Which of 9 crystals that contain niobium has a mean nearest-neighbour distance of 2.413 Å, within 0.007 Å? To find out, we calculate the mean nearest-neighbour distance with PBE+D3(BJ) in GPAW for one candidate after another.

The following table lists the known mean atomic mass of each candidate.

| candidate | mean atomic mass (u) |
|---|---|
| HfNbSn2S8 (Cm) | 64 |
| Nb4Se7S (P3m1) | 80 |
| NbSbF8 (C2/m) | 37 |
| NbAlAs2Cl2 (P2/m) | 57 |
| ZrHf2NbS8 (P-3m1) | 66 |
| NbGaS4 (P2/m) | 48 |
| NbWMoS6 (P1) | 63 |
| NbSbAs2F2 (P-6m2) | 67 |
| NbBi2SbCl2 (P3m1) | 117 |

For crystals that contain niobium, earlier results suggest that a higher mean atomic mass usually comes with a larger mean nearest-neighbour distance, and the search follows this.

Starting with Nb4Se7S, we obtain 2.568 Å. The value is too high, which points to a lower mean atomic mass. The next choice, ZrHf2NbS8 at 66 u, yields 2.526 Å. Since the result exceeds the target, the next choice is NbAlAs2Cl2, whose mean atomic mass of 57 u is lower. It yields 2.532 Å. Contrary to the rule of thumb, NbAlAs2Cl2 takes us further from the target. The mean atomic mass clearly does not decide everything, and we carry on. Since the result exceeds the target, the next choice is NbGaS4, whose mean atomic mass of 48 u is lower. It yields 2.419 Å. So this is the crystal that was looked for, and no further candidates need to be checked.